## Required pressure for a target maximum zone-centre phonon frequency without LO shift in CdAu3 (Cu3Au type)

For CdAu3 (Cu3Au type), which pressure gives a maximum zone-centre phonon frequency without LO shift of 164.3 cm⁻¹ within 2.0 cm⁻¹? Calculations with PBE in GPAW 26.7.0 answer this. The calculations cover 0, 3, 6 and 12 GPa. No other settings are available.

We begin at 6 GPa and get 150.2 cm⁻¹.
The value is below target. To find the direction, we run at 0 GPa. Result: 131.8 cm⁻¹.
By a straight line through the last two results, the target lies at about 10.6 GPa. Closest setting: 12 GPa. It gives 165.4 cm⁻¹.
This is within the tolerance. The search ends after three runs.

The table gives every run described above, in order of execution.

| pressure (GPa) | max. phonon at Γ, no LO shift (cm⁻¹) |
|---|---|
| 6 | 150.2 |
| 0 | 131.8 |
| 12 | 165.4 |